### Screening elemental crystals for a target elastic constant C12

Search among 9 elemental crystals for an elastic constant C12 of 67.8 GPa (tolerance 2.0 GPa). Each candidate run separately, r2SCAN+D4 in VASP 6.6.1.

Candidates with their volume per atom, as calculated before:

```
candidate	volume per atom (Å³)
Ba (bcc)	64.683
Mg (fcc)	22.516
Si (Pm-3m)	15.922
Sb (Pm-3m)	28.984
Al (fcc)	15.679
Bi (Pm-3m)	34.045
As (Pm-3m)	19.528
In (Pm-3m)	27.881
Ca (fcc)	42.806
```

Among elemental crystals, those with a larger volume per atom have mostly had a lower elastic constant C12 in earlier results, so the search uses volume per atom as a guide. Began with As, which gives 36.2 GPa. Below target, so smaller volume per atom next: Al, volume per atom 15.679 Å³, gives 68.4 GPa. Accepted as the crystal looked for. Total: two runs.